For AlSb (zinc blende), the question was at which share of Sb replaced by As its Young's modulus would equal 84.0 GPa, to within 1.0 GPa. Runs with PBEsol in VASP 6.6.1 were made to answer it. Only the settings 0, 25, 50, 75 and 100 % were available for the runs.

Starting at 0 %, the first result was 73.3 GPa.

At the outermost setting the value was too low. This left the settings on one side only, and of these 50 % was taken next. It gave 84.5 GPa.

This met the target within the tolerance, which concluded the search.

Between the runs, an interpolation gave about 47.8 % as the setting for exactly 84.0 GPa.